# Screening of crystals of space group I4mm by formation energy

To find which of 11 crystals of space group I4mm has a formation energy of −2.20 eV/atom within 0.07 eV/atom, calculations with PBEsol in VASP 6.6.1 were carried out candidate by candidate.

The candidates are listed below together with their mean nearest-neighbour distance, as determined in earlier calculations.

| candidate | mean nearest-neighbour distance (Å) |
|---|---|
| SrCaRuO4 | 2.061 |
| TaNbMoC3 | 2.180 |
| HfTaNbN3 | 2.174 |
| Cs2Tl2BrCl5 | 2.873 |
| NaTlNiF4 | 2.136 |
| ZrTiAl6 | 2.773 |
| Ca4SnAs | 3.076 |
| Sc3GaInN5 | 2.167 |
| GaCoSn | 2.544 |
| Ge4SnTe2Se3 | 2.697 |
| Ti2Ta2VN5 | 2.084 |

In the search, use was made of the tendency, seen in earlier results for crystals of space group I4mm, of a larger mean nearest-neighbour distance to go mostly with a higher formation energy.

First, ZrTiAl6 was calculated, yielding a formation energy of −0.46 eV/atom.

Too high a result led to the choice of a crystal with a smaller mean nearest-neighbour distance, namely SrCaRuO4 (2.061 Å), which yielded −2.21 eV/atom.

With this, the sought crystal was found after two runs in total.